The task is to find which of 9 crystals that contain yttrium has a band gap of 0.91 eV, within 0.10 eV. For this, the band gap of one candidate after another is calculated with WC, using FLEUR. A different method, PBE, had been used to relax the crystal structures before these calculations were made.

The following table lists the mean atomic mass of each candidate, which is already known.

| candidate | structure | mean atomic mass (u) |
|---|---|---|
| YAl2GaN4 | P3m1 | 33.6 |
| NaYF4 | R-3m | 31.3 |
| Y2Al8Co | P4/mmm | 41.1 |
| LiY3Zn2Pd2 | R-3m | 77.2 |
| YSc3Cu4 | Im-3m | 59.7 |
| YScGa4N6 | Cm | 41.4 |
| YSc4Al4InN10 | P-1 | 31.6 |
| YGaN2 | I4_1/amd | 46.7 |
| YAl2 | cubic Laves | 47.6 |

In earlier results for crystals that contain yttrium, crystals with a higher mean atomic mass mostly showed a smaller band gap. Candidates are therefore picked with this trend in mind.

The first candidate is Y2Al8Co, for which a band gap of 0.00 eV is obtained. A lower mean atomic mass should bring the value up, so YSc4Al4InN10 is chosen, with 31.6 u. Its result is 0.96 eV. With this crystal the target is reached, so no further candidates need to be calculated.